Finding a match for a given minimum direct gap in crystals that contain gallium

There are 13 crystals that contain gallium. We need one with a minimum direct gap of 1.60 eV within 0.09 eV. Each candidate is run separately with PBE in CP2K. Earlier runs already give the volume per atom for all candidates. See the table.

| candidate | volume per atom (Å³) |
|---|---|
| Al4GaIn2P7 (Imm2) | 22.38 |
| GaInP2 (R3m) | 23.85 |
| Li2GaInO4 (P2/m) | 10.36 |
| ScGaO3 (R3m) | 11.98 |
| LuAlGa2S6 (R3) | 19.88 |
| GaInCu2O4 (P2/m) | 12.98 |
| HfGa4O8 (C2/m) | 12.21 |
| Y2VGaO7 (Cm) | 14.86 |
| Sc5GaN6 (Cm) | 13.27 |
| ScGaIn2O6 (P-6m2) | 12.72 |
| BaGaCuF6 (P312) | 16.65 |
| Al2Ga3Sb2As3 (Imm2) | 26.22 |
| ScAl2Ga3As6 (P3m1) | 24.72 |

For crystals that contain gallium, earlier results show a trend: those with a larger volume per atom mostly have a smaller minimum direct gap. The search uses this.

ScGaIn2O6 is calculated first and gives 1.72 eV. The result is above target. We move to a larger volume per atom and pick Sc5GaN6 (13.27 Å³). Result: 1.56 eV. That matches the target of 1.60 eV. This is the crystal sought.